For LaTaO4 (Cmc2_1), a transverse strain of -0.69 % is targeted, with a tolerance of 0.09 %. The strain along [100] under uniaxial stress is varied, and each setting is calculated with PBEsol in VASP. The calculations are available only at the following settings: -3, -1.5, +1.5 and +3 %.

Starting at -3 %, the calculation returns 1.07 %. The value obtained so far was too high. It is known that a crystal that is stretched in one direction usually shrinks across it. The next run therefore used -1.5 %, on the side this points to. It gave 0.53 %. Following a straight line through the two latest results, the target should lie near +1.9 %. The run is made at +1.5 % and yields -0.49 %. The last step went the right way but not far enough. The next run is at +3 %, further on. It gives -0.95 %. The target of -0.69 % lies between the results for +1.5 % and +3 %. These two settings are neighbours among those available. Neither result lies within the tolerance. The closer of the two is +1.5 %, with -0.49 %. A straight line between the two results reaches the target at about +2.2 %.